**A wanted effective hole mass sought among crystals of three elements**

An effective hole mass of 0.122 mₑ, to within 0.030 mₑ, is the aim of a search among 8 crystals of three elements. Candidates are calculated one at a time with AM05+U in VASP. Earlier calculations give the following values of the band gap for the candidates.

<table>
<tr><th>candidate</th><th>band gap (eV)</th></tr>
<tr><td>Cd5Te3Se2 (I-4m2)</td><td>0.5</td></tr>
<tr><td>NbAg3S4 (P-43m)</td><td>1.7</td></tr>
<tr><td>Mg2ZnO3 (P-3m1)</td><td>3.6</td></tr>
<tr><td>Sr3PbO4 (Pm-3m)</td><td>1.6</td></tr>
<tr><td>MgZnO2 (P4/mmm)</td><td>2.4</td></tr>
<tr><td>Sr3CaO4 (Pm-3m)</td><td>3.2</td></tr>
<tr><td>Sr3NiO4 (Pm-3m)</td><td>0.8</td></tr>
<tr><td>BaSr3O4 (Pm-3m)</td><td>2.4</td></tr>
</table>

It is known from earlier results for crystals of three elements that the effective hole mass is mostly larger when the band gap is larger. The search is directed accordingly. The search starts with Mg2ZnO3, giving 1.139 mₑ. The result exceeds the target, and a candidate with a smaller band gap is therefore chosen, namely Cd5Te3Se2 (0.5 eV). It yields 0.135 mₑ. This crystal matches the target of 0.122 mₑ, and the search is stopped.